The aim here is to find the biaxial strain in the (110) plane at which GaInAsP (P-4m2) has a band gap of 1.33 eV, give or take 0.01 eV, using calculations with TASK in GPAW. Each structure had first been relaxed with PBE, a separate method from that used for the calculations themselves. Only certain settings are open to the calculations here, namely -3.6, -2.4, -1.2 and 0 %.

Starting at 0 %, we obtain 1.27 eV.

The search began at an extreme setting, and the result came out too low. That leaves settings on one side only. Trying -1.2 % next gives 1.32 eV.

This falls within the tolerance of the target, and the search ends after two runs.